This search covers 12 crystals of three elements. The target is a minimum direct gap of 2.00 eV, within 0.10 eV. We run PBE in ABINIT 10.8.3 for one candidate at a time. We did not relax the structures with the same method. The relaxation was done before, with r2SCAN. Below is the mean atomic mass of each candidate. These values are already known.

| candidate | structure | mean atomic mass (u) |
|---|---|---|
| CaHfO3 | cubic perovskite | 53.3 |
| Si2SnO6 | C2/c | 30.1 |
| MgZn3O4 | R3m | 35.6 |
| CsGeI3 | cubic perovskite | 117.2 |
| TiSi2O6 | C2/c | 22.2 |
| CsPbI3 | cubic perovskite | 144.2 |
| NaBiS2 | R-3m | 74.0 |
| Pb3SeS2 | I4/mmm | 127.4 |
| K4ZnBi2 | C222_1 | 91.4 |
| NaBiS2 | Fdd2 | 74.0 |
| ZrTiO4 | P-4m2 | 33.8 |
| BaSr2Cl6 | P-6 | 58.4 |

Which candidate comes next? For crystals of three elements, earlier results help. A higher mean atomic mass there mostly means a smaller minimum direct gap.

Candidate 1 is MgZn3O4. We get a minimum direct gap of 1.19 eV. The value is below the target. So the next crystal should have a lower mean atomic mass. TiSi2O6 has 22.2 u, and it gives 3.49 eV. The linear estimate for the mean atomic mass is about 30.9 u. No crystal left matches it exactly. Si2SnO6 comes closest with 30.1 u and gives 3.44 eV. The result is too high, so we go to a higher mean atomic mass. The next candidate is ZrTiO4 (mean atomic mass 33.8 u). We get 2.45 eV. After four runs, no crystal was found. The results point to a mean atomic mass from 33.8 u to 35.6 u. None of the remaining candidates falls in this window. ZrTiO4 came closest, at 2.45 eV.